## Maximum zone-centre phonon frequency without LO shift of Sr2MgWO6 (I4/m) as a function of biaxial strain in the (001) plane

The biaxial strain in the (001) plane at which the maximum zone-centre phonon frequency without LO shift of Sr2MgWO6 (I4/m) comes to 824.8 cm⁻¹, within 2.0 cm⁻¹, is sought. Calculations were performed with PBE in VASP. No settings other than -3, -2, -1 and 0 % were considered in the calculations.

The search is started at 0 %, where 812.0 cm⁻¹ is obtained.

The extreme setting used first gave too low a value. Consequently, only the settings on one side were left to be tried, and the run with −1 % followed, yielding 819.8 cm⁻¹.

A linear estimate through the last two results gives about −1.6 %. The closest available setting, −2 %, is used next and yields 829.5 cm⁻¹.

The closest result, 829.5 cm⁻¹, was obtained with −2 %, but it lies outside the tolerance, as does the result for the other neighbouring setting. Of the two settings, −2 % and −1 %, neither reaches 824.8 cm⁻¹, which lies between their results. Linear interpolation gives about −1.5 %.